# Screening crystals of space group I4mm for a desired transverse speed of sound

Calculations with PET-MAD-S 1.6 in UPET are made for one candidate after another, to find which of 12 crystals of space group I4mm has a transverse speed of sound of 1.8 km/s within 0.1 km/s. The table below lists the mean nearest-neighbour distance for each candidate, taken from earlier calculations.

| candidate | mean nearest-neighbour distance (Å) |
|---|---|
| ScIrSi3 | 2.4399 |
| V3W2MoSi3 | 2.6051 |
| HfTiNbN3 | 2.1453 |
| AlWBi | 2.7746 |
| KNa3Ga6 | 2.7810 |
| Zr3HfIn4N8 | 2.2827 |
| LaAl3Pd | 2.6339 |
| Cd5TeSe2S2 | 2.7079 |
| Cs4Ca4SbAs2P | 3.2345 |
| Ti2Al2RhIrRu2 | 2.6099 |
| ZrHfCu | 2.8122 |
| TiTaNbC3 | 2.1832 |

For crystals of space group I4mm, previous results indicate that the transverse speed of sound is mostly lower where the mean nearest-neighbour distance is larger. Candidates are chosen accordingly.

First, HfTiNbN3 is calculated, giving 3.7 km/s. As the value is above the target, ZrHfCu is tried next, having a larger mean nearest-neighbour distance (2.8122 Å). It yields 2.2 km/s. The result exceeds the target, so the search turns to a larger mean nearest-neighbour distance. With Cs4Ca4SbAs2P, whose mean nearest-neighbour distance is 3.2345 Å, the value is 1.8 km/s. This lies within the tolerance of the target, and the crystal is the one looked for. The search ends after three runs.